To find out at which pressure the band gap of H4C8N (P-1) equals 2.697 eV within 0.040 eV, a series of DD-r2SCANH runs was made in VASP. These calculations start from structures that were relaxed with r2SCAN+D3(BJ) beforehand. Keep in mind that results exist only at 0, 1, 2 and 3 GPa.

Starting at 2 GPa, we get 2.584 eV.

The target is higher than that, but one point isn't enough to know which way to go. A run at 0 GPa gives 3.000 eV.

A straight line through the last two runs reaches the target at about 1.5 GPa. The nearest available setting is 1 GPa, which gives 2.762 eV.

No setting hits the target of 2.697 eV. The results for 1 GPa and 2 GPa, which are neighbours, lie on either side of it, but neither is within the tolerance. The closer of the two is 1 GPa, with 2.762 eV. A straight line between the two results reaches the target at about 1.4 GPa.

All runs mentioned so far are collected below, in the order they were carried out.

\begin{tabular}{lr}
\hline
pressure (GPa) & band gap (eV) \\
\hline
2 & 2.584 \\
0 & 3.000 \\
1 & 2.762 \\
\hline
\end{tabular}